### Crystals that contain titanium: looking for a suitable Debye temperature

Among 12 crystals that contain titanium, the aim was to find one whose Debye temperature is 478.1 K, give or take 10.0 K. Each candidate was calculated in turn with SevenNet-l3i5, using SevenNet. Here are the mean nearest-neighbour distances of the candidates, as known from previous calculations:

```
candidate    structure  mean nearest-neighbour distance (Å)
HfTi2WO8          Pmmm                                2.014
TiSn3S8           R-3m                                2.520
TiVMnFe           P4mm                                2.504
Hf3Ti3Si2C4       P3m1                                2.292
La2TiSnO6          R-3                                2.113
Ti2AlRu         P4/mmm                                2.686
TiMo3             Cmmm                                2.715
TiNbSi3Ge           C2                                2.582
LaTiAl2O6        P-3m1                                1.934
Ti3Co3SiGe2        P-6                                2.428
TiV4CN4           P3m1                                2.054
TiZn2GeO6           R3                                1.920
```

I chose candidates with one trend in mind: in earlier results for crystals that contain titanium, those with a larger mean nearest-neighbour distance tend to have a lower Debye temperature. I started with TiVMnFe, which came out at 336.9 K. Being below the target, this pointed towards a smaller mean nearest-neighbour distance, so I took Hf3Ti3Si2C4 next, with a mean nearest-neighbour distance of 2.292 Å, and got 496.7 K. That is too high, so the next candidate had a larger mean nearest-neighbour distance: Ti3Co3SiGe2, at 2.428 Å. It gave 406.4 K. I've come to the end of the search without finding a match. Going by the results so far and the rule we've been searching by, the crystal we want should have a mean nearest-neighbour distance between 2.292 Å and 2.428 Å, but none of the candidates I haven't yet tried falls in that range. Over three runs in all, the nearest I got was Hf3Ti3Si2C4, at 496.7 K.